## Selection of a crystal by shear modulus from crystals of three elements

Among 12 crystals of three elements, a crystal with a shear modulus of 25.5 GPa, within 4.0 GPa, was sought by calculating the shear modulus of one candidate after another with GFN1-xTB in tblite 0.8.0. Values of the mean nearest-neighbour distance from earlier calculations are available for all candidates and are given in the table.

```
candidate,structure,mean nearest-neighbour distance (Å)
Ga2InP3,Imm2,2.44
SiGe3Sn6,R3m,2.63
GaAlP2,Pmn2_1,2.40
Cu3AgBr4,Pm-3m,2.77
CuAg3I4,R-3m,3.00
Si5Sn2Pb,Cmm2,2.50
HfW3Se8,P1,2.54
ZrSi5N8,Pm,1.77
VGa3O7,R3m,1.77
ZrTi5N6,C2/m,2.04
Si4GeC5,P3m1,1.94
Ga4SbP3,Amm2,2.46
```

Among crystals of three elements, a larger mean nearest-neighbour distance has in earlier results mostly gone with a lower shear modulus, which served as a guide in choosing the next candidate.

1. The initial candidate, ZrSi5N8, has a calculated shear modulus of 52.4 GPa.
2. As the value is above the target, Si4GeC5 is chosen next for its larger mean nearest-neighbour distance of 1.94 Å, and it gives 129.8 GPa.
3. The result for Si4GeC5 moved away from the target, contrary to the rule of thumb, which shows that the mean nearest-neighbour distance is not the only factor. Since the value exceeds the target, the next candidate is Cu3AgBr4, whose mean nearest-neighbour distance is larger at 2.77 Å. Its result is 17.3 GPa.
4. A linear estimate from the two latest results places the target near a mean nearest-neighbour distance of 2.71 Å. The nearest remaining crystal is SiGe3Sn6 (2.63 Å), which yields 14.8 GPa.
5. With SiGe3Sn6, the result moved away from the target despite the rule of thumb, a sign that the mean nearest-neighbour distance does not account for everything. As the value is below the target, HfW3Se8 is chosen next for its smaller mean nearest-neighbour distance of 2.54 Å, and it gives 24.0 GPa.

Its result meets the target of 25.5 GPa within the tolerance, which identifies it as the crystal sought.